Among 14 films that contain aluminium, I want one whose electron affinity is 3.729 eV, within 0.060 eV. I run PBE+D3 in SIESTA, one candidate after another. I relaxed all crystal structures with PBE before these calculations. From previous calculations, the candidates have the following band gaps:

```
candidate           crystal structure    film  band gap (eV)
Al2Ga2InSb5(11-20)                R3m   6.7 Å            0.2
AlInP2(11-20)                     R3m   4.0 Å            2.1
AlGaO3(11-20)                     R3c   9.9 Å            2.1
Al5As4P(11-20)                    R3m   6.0 Å            0.3
Al4BiSbAs2(11-20)                 R3m   8.5 Å            0.8
Al2O3(10-11)                     R-3c   4.0 Å            3.3
AlInAs2(11-20)                    R3m   4.2 Å            1.9
AlGa4P5(100)                      I-4  13.1 Å            1.2
Al3As2P(11-20)                   P3m1   6.0 Å            0.3
AlCuNCl(11-20)                   P3m1   4.9 Å            1.0
AlN(11-20)                   wurtzite   6.3 Å            2.8
GaAlN2(010)                        Cm   4.8 Å            1.6
AlIn4As4P(11-20)                  R3m   6.4 Å            0.6
GaAlP2(010)                    Pmc2_1  20.2 Å            1.4
```

Previous results for films that contain aluminium link band gap and electron affinity. Those with a larger band gap mostly have a smaller electron affinity, and I choose on that basis.

First candidate: AlInAs2(11-20). Result: 3.465 eV. That is below the target. Next is GaAlN2(010), with a smaller band gap of 1.6 eV. Result: 3.785 eV. This crystal fits, which ends the search.